A crystal of the required electron affinity among films with (110) faces

Out of 11 films with (110) faces, the aim was to find one with an electron affinity of 3.25 eV, allowing 0.20 eV. Candidates were calculated one after another with PBEsol in GPAW. From earlier calculations, the band gap was available for all candidates, as shown here.

```
candidate      crystal structure                    film  band gap (eV)
Zn2SO(110)                P4/mmm                   7.1 Å          0.457
NaI(110)               rock salt                   4.5 Å          3.520
KInS2(110)                 I-42d                   5.1 Å          2.787
MgF2(110)                 rutile                   9.8 Å          5.892
SnO2(110)                 rutile                   6.7 Å          1.205
GeO2(110)                  I-42d                   7.2 Å          2.197
Sc2Si2O7(110)               C2/m                  10.2 Å          4.229
AlCuS2(110)                I-42d                   3.7 Å          2.579
RbCl(110)              CsCl type                  13.7 Å          4.337
CsKCl2(110)                    –  9 Å, Cs at the surface          3.988
SiGe(110)            zinc blende         5.9 Å, H-capped          1.440
```

Among films with (110) faces, earlier results showed that the electron affinity was mostly smaller where the band gap was larger. The search followed this trend. A first run was made for CsKCl2(110), giving 0.87 eV. The value lay below the target, so the search moved to a smaller band gap. For GeO2(110), with 2.197 eV, the calculation gave 5.93 eV. According to a straight line through the two latest points, the target corresponded to a band gap near 3.146 eV. We chose KInS2(110), whose band gap of 2.787 eV came closest, and obtained 2.35 eV. Treating the last two results as lying on a straight line suggested a band gap of about 2.639 eV, so AlCuS2(110), with 2.579 eV, was calculated next, yielding 3.35 eV. This crystal met the target within the tolerance, and the search ended after four runs.